The surface energy of films with (11-20) faces that contain nickel: a search for a target value

There are 11 films with (11-20) faces that contain nickel to choose from. The aim is a surface energy of 1.386 J/m², within 0.060 J/m². Candidates are calculated one after the other with EAM in LAMMPS 22 Jul 2025. Each candidate's mean nearest-neighbour distance is available from earlier calculations. These values appear in the table that follows.

\begin{tabular}{lrrr}
\hline
candidate & crystal structure & film & mean nearest-neighbour distance (Å) \\
\hline
CoNiPd(11-20) & P3m1 & 7.8 Å & 2.4850 \\
Al2NiAg(11-20) & R3m & 5.7 Å & 2.5916 \\
Al2NiCuPt(11-20) & P3m1 & 4.1 Å & 2.5437 \\
AlCoNi(11-20) & P3m1 & 6.5 Å & 2.4454 \\
Co2Ni3Cu2(11-20) & R3m & 5.0 Å & 2.4659 \\
Al3Ni2(11-20) & P-3m1 & 6.0 Å & 2.4201 \\
Al3Ni(11-20) & R-3m & 8.4 Å & 2.5407 \\
CoNiPt(11-20) & P3m1 & 6.5 Å & 2.4965 \\
Al5Ni2(11-20) & R-3m & 7.0 Å & 2.5113 \\
NiCu(11-20) & R-3m & 8.7 Å & 2.4892 \\
Ni(11-20) & hcp & 7.5 Å & 2.4658 \\
\hline
\end{tabular}

We draw on earlier results for films with (11-20) faces that contain nickel. In these, a larger mean nearest-neighbour distance usually comes with a lower surface energy. The search is guided accordingly.

The search starts with NiCu(11-20), which gives 2.783 J/m². The value is too high. A larger mean nearest-neighbour distance is called for, so Al2NiAg(11-20) comes next (2.5916 Å). The result is 1.183 J/m². This is too low. The next candidate should have a smaller mean nearest-neighbour distance. We take Al2NiCuPt(11-20), with a mean nearest-neighbour distance of 2.5437 Å. It gives 1.443 J/m². This crystal meets the requirement, and the search ends.